### WSi2 (I4/mmm): adjusting pressure to reach a set volume per atom

Task: find the pressure at which the volume per atom of WSi2 (I4/mmm) reaches 13.342 Å³, within 0.020 Å³. Calculations with r2SCAN in VASP 6.6.1 answer this. The available settings are 0, 1.5, 3, 4.5 and 6 GPa, and nothing in between can be run.

The first run, at 0 GPa, gives 13.429 Å³. So far the result is too high, and pressure lowers the volume per atom. That points to 1.5 GPa, which gives 13.344 Å³. That is within the tolerance of the target, so the search ends.